The aim was to find the biaxial strain in the (10-10) plane at which the Fermi velocity of NbP (WC type) reached 3.38 ×10⁵ m/s, within 0.01 ×10⁵ m/s. This was determined by calculations with SCAN in GPAW. The calculations were restricted to -2.25, -1.5, -0.75 and 0 %, and no other settings were available.

Starting at -1.5 %, the calculation gave a value of 3.42 ×10⁵ m/s.

The value was above the target. To establish the direction of change, a second run was made at -0.75 %, and it gave 3.38 ×10⁵ m/s. As this was within the tolerance, the search stopped at that point.